Searching among crystals that contain indium for a given band gap

The search concerns 11 crystals that contain indium, and the goal is a band gap of 1.565 eV, within 0.060 eV. With LDA in GPAW 26.7.0, the candidates are calculated one at a time. Before these calculations, all structures were relaxed with PBE.

For every candidate the mean atomic mass is known in advance. The values are given below.

\begin{tabular}{lr}
\hline
candidate & mean atomic mass (u) \\
\hline
In2TeS (Pmn2\_1) & 97 \\
AlGaIn2S6 (R3) & 52 \\
Al3InO6 (Pm) & 29 \\
InAg (CsCl type) & 111 \\
AlGa2InO6 (Cm) & 38 \\
Ga3InN4 (Pm) & 48 \\
In3Ag5O4 (C2/m) & 79 \\
YInN2 (R-3m) & 58 \\
Al3InO6 (R3) & 29 \\
AlGaIn2N4 (P3m1) & 48 \\
InAlN2 (Cm) & 42 \\
\hline
\end{tabular}

Within crystals that contain indium, earlier results show the band gap mostly falling as the mean atomic mass rises, so that a higher mean atomic mass points to a smaller band gap. This guides the selection.

1. The first candidate is In3Ag5O4, whose band gap comes out at 0.000 eV.
2. This is too low, so a crystal with a lower mean atomic mass comes next: AlGa2InO6, with 38 u. It gives 1.476 eV.
3. Being too low, the value points to a lower mean atomic mass. Accordingly, Al3InO6 (Pm) (29 u) is calculated next, giving 1.530 eV.

The calculation for Al3InO6 (Pm) gives 1.530 eV, which meets the target. In all, three runs were needed.